Looking for a minimum direct gap of 1.02 eV within 0.10 eV among 13 crystals that contain mercury, calculating one candidate at a time with HSE06 in the unnamed plane-wave code. The structures used here were relaxed with PBEsol first.

The candidates with their known mean atomic mass:

| candidate | structure | mean atomic mass (u) |
|---|---|---|
| ZnCd3HgSe5 | Cm | 100 |
| Tl2HgSiTe4 | I-42m | 143 |
| Mg4Hg2Te3Se3 | P3m1 | 93 |
| HgPb2Cl6 | I4/mmm | 92 |
| Zn4Hg2Te3Se3 | P3m1 | 107 |
| ZnHgSeS | R3m | 94 |
| Mg2CdHg3O6 | C2/m | 72 |
| Mg2ZnHg3O6 | C2/m | 68 |
| Hg3Pb3Te4Se2 | P3m1 | 158 |
| Mg2CdHg3O6 | R3 | 72 |
| Zn2Cd3Hg3Se8 | Cmm2 | 106 |
| Zn3Hg3Te4Se2 | P3m1 | 122 |
| Ga2HgSe2 | C2/m | 100 |

Among crystals that contain mercury, a higher mean atomic mass mostly goes with a smaller minimum direct gap in earlier results. We use that to guide the choice.

First candidate: Zn4Hg2Te3Se3, with a minimum direct gap of 0.28 eV. Below target. Next is HgPb2Cl6, with a lower mean atomic mass (92 u). Result: 3.12 eV. The last result is above the target, so the search moves to a higher mean atomic mass. Zn2Cd3Hg3Se8, with 106 u, gives 1.05 eV. This one fits 1.02 eV within the tolerance, so the search ends here after three runs.